# MgCdTe2 (R3m): finding the share of Cd replaced by Zn that gives the wanted band gap

This search looks for the share of Cd replaced by Zn giving MgCdTe2 (R3m) a band gap of 2.33 eV, with a tolerance of 0.01 eV. Each run is a GLLB-SC calculation in GPAW 26.7.0. The crystal structures had been relaxed beforehand with PBEsol. Only 0, 33.3, 66.7 and 100 % are on offer as run settings.

We begin at 0 %, which gives 2.41 eV. Value too high on the first run, at the limit of the range. With only one side left to try, 66.7 % is the obvious next step. It returns 2.35 eV. The last two runs, joined by a straight line, point to roughly 89 %. Running at 100 %, the nearest available, gives 2.29 eV. Search ends without a match. The target of 2.33 eV falls between the results for 66.7 % and 100 %, adjacent settings, and both miss by more than the tolerance. Best available: 66.7 %, giving 2.35 eV. Linear interpolation puts the target at roughly 78 %.

Table of runs below, listed in the order they were carried out.

\begin{tabular}{lr}
\hline
share replaced (\%) & band gap (eV) \\
\hline
0 & 2.41 \\
66.7 & 2.35 \\
100 & 2.29 \\
\hline
\end{tabular}